Screening crystals that contain selenium by effective electron mass

Here I try to find, out of 9 crystals that contain selenium, one whose effective electron mass is 0.09 mₑ within 0.01 mₑ. Each candidate is calculated separately with PBEsol+D3(BJ) in SIESTA 5.4.2. I used structures that had been relaxed beforehand with r2SCAN+D3(BJ).

Earlier calculations provide the minimum direct gap for each candidate, as follows.

| candidate | structure | minimum direct gap (eV) |
|---|---|---|
| GaInSe2 | P-6m2 | 0.5 |
| Ga4TeSe2S | P3m1 | 0.5 |
| AlSe | C2/m | 2.1 |
| Al4TeSe2S | P3m1 | 1.4 |
| GaIn3Se2S2 | R3m | 0.5 |
| In4Se3S | Pm | 0.4 |
| Ga4SeS3 | Cm | 1.4 |
| Ga7InSe7S | P3m1 | 0.9 |
| Hg3AsSe3SI | P6_3mc | 1.5 |

Earlier results for crystals that contain selenium show that those with a larger minimum direct gap mostly have a larger effective electron mass. I used this to choose among the candidates.

Ga4TeSe2S comes first, and its effective electron mass is 0.13 mₑ.

Since the value is above the target, I choose In4Se3S, whose minimum direct gap is smaller at 0.4 eV. Its result is 0.09 mₑ.

It matches the target of 0.09 mₑ, so the search ends with this crystal.